Finding the biaxial strain in the (001) plane that gives CoPd2RuSi8 (P4mm) a target strain normal to the plane

For CoPd2RuSi8 (P4mm), find the biaxial strain in the (001) plane that gives a strain normal to the plane of 2.5 %, to within 0.5 %. You compute each setting with PBEsol in Quantum ESPRESSO. Only the settings -3, -1.5, +1.5 and +3 % are available for runs.

The first run, at +3 %, gives −4.5 %.

So far the result is too low. We know that a crystal that is stretched in a plane usually gets thinner across it. This tells us which side to search, and the next run uses −1.5 %, which gives 2.3 %. That meets the target within the tolerance. The search ends here, after two runs.